AgBr (rock salt): effective electron mass against share of Ag replaced by Na

Aim: find the share of Ag replaced by Na at which AgBr (rock salt) has an effective electron mass of 0.219 mₑ (tolerance 0.006 mₑ). Method: r2SCAN+D3(BJ), run in GPAW. Possible settings for the runs: 0, 50, 75 and 100 % only.

First run at 100 %: 0.327 mₑ. An end setting was used first and its value is too high. Only one side is left to search, and 75 % comes next, with 0.287 mₑ. From a linear estimate the target lies at about 33 %. The run at 50 %, as near as is available, gives 0.254 mₑ. Drawing a straight line through the last two points puts the target near 23 %. The closest setting on offer is 0 %. Result: 0.217 mₑ. That meets the target of 0.219 mₑ within tolerance. No further runs needed.